Our task is to find, among 9 crystals that contain oxygen, a crystal whose maximum instantaneous d-shell moment is 1.301 μB, within 0.070 μB. We use PBEsol+DMFT in w2dynamics and calculate one candidate after another. A different method, r2SCAN, was used earlier to relax the crystal structures. The DMFT results are for the paramagnetic state at 600 K. The table below lists the maximum lasting d-shell moment for each candidate, taken from earlier calculations.

| candidate | structure | max. lasting moment of a d shell (μB) |
|---|---|---|
| Ca2Cr2O5 | P4/mmm | 2.830 |
| NiCu3O4 | Fmmm | 1.788 |
| Ba2TiTaO6 | Fm-3m | 0.376 |
| Sr3Ru2O7 | I4/mmm | 1.200 |
| MnAlCdAgO4 | I-4 | 4.811 |
| Mg2NbO3 | Immm | 1.050 |
| MgTiO3 | R3c | 0.027 |
| Ta2PdO6 | P-42_1m | 1.645 |
| LaTiO3 | Pnma | 0.418 |

To choose well, we use what earlier results show for crystals that contain oxygen, namely that a larger maximum lasting d-shell moment mostly comes with a larger maximum instantaneous d-shell moment.

1. First we calculate MgTiO3 and get a maximum instantaneous d-shell moment of 1.171 μB.
2. The value is below the target. We move to a larger maximum lasting d-shell moment and pick Ba2TiTaO6, with 0.376 μB, which gives 1.308 μB.

The result for Ba2TiTaO6 is 1.308 μB, which meets the target. We can stop here, after two runs.